Selecting among crystals of space group Pmm2 by their density of states near the Fermi level

Which of 14 crystals of space group Pmm2 has a density of states near the Fermi level of 0.50 states/eV per atom, within 0.02 states/eV per atom? The density of states near the Fermi level was calculated for one candidate at a time with MS2 in VASP. For every candidate, the mean atomic mass is known beforehand and given below.

```
candidate   mean atomic mass (u)
TiNbPb2O6                  65.12
TiHClO                     25.08
Ti2TaMoSi4                 60.62
Nb2W2Si3Ge                 88.80
Al2B2PN3                   18.57
Hf2TeN                    124.65
ZrTaSiGe                   93.22
GaInSbN                    80.08
Al2In2PN3                  44.57
NbWSiGe                    94.37
TiNbSiGe                   60.37
Hf2SN                     100.76
TaSiC2                     58.26
Al2Ga2PN3                  33.30
```

Earlier results for crystals of space group Pmm2 show that those with a higher mean atomic mass mostly have a higher density of states near the Fermi level. This tendency guides the choice of the next candidate. Starting with TaSiC2, the result is 0.31 states/eV per atom. The next candidate is NbWSiGe, selected for its higher mean atomic mass of 94.37 u, since the previous value was too low. Its result is 0.52 states/eV per atom. This crystal meets the target within the tolerance and is the one sought.